# Finding the pressure that gives Si4SnC5 (R3m) its target band gap

This search fixes the pressure for which Si4SnC5 (R3m) reaches a band gap of 1.38 eV, give or take 0.01 eV. Calculations: r2SCAN, the unnamed code. The only settings we can calculate are 0, 3, 6, 9 and 12 GPa.

We start at 9 GPa and get 1.31 eV.

Below target, direction unknown. Second run at 3 GPa: 1.38 eV.

This is within the tolerance, so the search stops here.